# Choice of pressure for a target maximum zone-centre phonon frequency without LO shift of NbAl2 (I4/mmm)

Target: a maximum zone-centre phonon frequency without LO shift of 329 cm⁻¹ for NbAl2 (I4/mmm), within 2 cm⁻¹. The pressure is varied, and each run is calculated with PET-OMAD-S in UPET 0.3.1. Runs can be made at 0, 3, 6 and 9 GPa and at no other settings.

Starting at 6 GPa, the result is 341 cm⁻¹.

Too high, and the direction is not yet known. A probe at 3 GPa gives 329 cm⁻¹.

The result is within tolerance, which ends the search after two runs.